Calculations with PBE in GPAW were used to determine the strain along [100] under uniaxial stress at which the mean nearest-neighbour distance of NbAlRu2 (P4/mmm) reaches 2.6778 Å, within 0.0010 Å. No settings other than -1.2, 0, +1.2 and +2.4 % were considered in the calculations.

A first run is made at 0 %. It gives 2.6696 Å. The next run used +1.2 %, which gave 2.6749 Å. This setting was chosen on the side indicated by physics, since stretching a crystal usually moves its atoms apart and the preceding value was too low.

A straight line through the last two runs reaches the target at about +1.9 %. The nearest available setting is +2.4 %, which gives 2.6803 Å. Although 2.6778 Å is bracketed by the results for +1.2 % and +2.4 %, which are neighbouring settings, neither result is close enough to it. No finer setting is available. The best result is 2.6803 Å, for +2.4 %, and linear interpolation puts the target at about +1.8 %.